For Si5Sn3 (C2/c), the strain along [100] under uniaxial stress is sought that brings the volume per atom to 25.136 Å³, within 0.030 Å³, using PET-OMat-S calculations in UPET 0.3.1. Only the settings -3.6, -2.4, -1.2 and 0 % can be computed.

The first run, at 0 %, gives 25.666 Å³. It is known that stretching a crystal usually gives it more volume. The value so far is too high, so the search continues with -2.4 %, which yields 25.305 Å³.

A straight line through the last two runs reaches the target at about -3.5 %. The nearest available setting, -3.6 %, gives 25.119 Å³. The result lies close enough to 25.136 Å³, within the tolerance, and the search is complete.